## Finding the pressure that gives Rh (fcc) the wanted density of states near the Fermi level

For Rh (fcc), we look for the pressure at which the density of states near the Fermi level comes to 1.231 states/eV per atom, allowing 0.004 states/eV per atom either way. We use PBEsol in the unnamed code for each calculation. For this question, the runs are limited to 0, 4, 8 and 12 GPa. Other settings cannot be computed here.

For a start, we try 8 GPa, which gives 1.202 states/eV per atom. We are below the target, and one run is not enough to know the direction. So the next run is at 12 GPa, and it gives 1.177 states/eV per atom. A linear estimate based on the last two runs points to about 3.4 GPa. At 4 GPa, the nearest available setting, the result is 1.229 states/eV per atom. This falls within the tolerance, so the search is finished.